**Finding a crystal with a given Young's modulus among crystals that contain lead**

The aim is to identify, among 10 crystals that contain lead, one with a Young's modulus of 167.9 GPa (within 6.0 GPa), calculating candidates one after another with MACE-MPA-0 in MACE 0.3.16. The mean nearest-neighbour distance of each candidate, known from earlier calculations, is listed in the following table.

```
candidate           mean nearest-neighbour distance (Å)
Li8SnPbO8 (Amm2)                                 1.9863
SnPbB2O6 (R-3)                                   1.5766
Si5Ge2PbC4 (R3)                                  2.0337
Ca2SnPbO6 (P4/mmm)                               2.2261
TiSnPb2O6 (P4mm)                                 2.0661
CsSnPbBr5 (Fmmm)                                 2.9941
SrPbSe2 (R-3m)                                   3.1357
AlAgPbTe4 (I-4)                                  2.7230
HfAl2PbO6 (P4/mmm)                               2.0030
HfNbPb2O6 (I4mm)                                 2.1185
```

Among crystals that contain lead, a larger mean nearest-neighbour distance has mostly gone with a lower Young's modulus in earlier results, and the choice of candidates follows this trend.

1. Calculation starts with CsSnPbBr5, which gives 15.3 GPa.
2. Since the value is below the target, the next choice is HfAl2PbO6, whose mean nearest-neighbour distance is smaller at 2.0030 Å. The result is 255.6 GPa.
3. A linear estimate from the last two results places the target near a mean nearest-neighbour distance of 2.3647 Å, so Ca2SnPbO6, at 2.2261 Å the closest among those left, is calculated next. It yields 171.2 GPa.

Because this result lies within the tolerance, this crystal is the one sought, identified after three runs.